For Ga4InN5 (R-3m), I searched for the biaxial strain in the (0001) plane that brings the in-plane stress to 4.7 GPa ± 0.5 GPa. All runs used PET-OMat-S in UPET. In this setup, runs are possible only at -1, -0.5, +0.5 and +1 %.

I began with a run at +0.5 %, which gave 2.4 GPa. The value so far is too low. Since more stretching needs more tensile stress, I moved to +1 %, which gave 4.7 GPa. The result lies within the tolerance of the target, so no further runs are needed.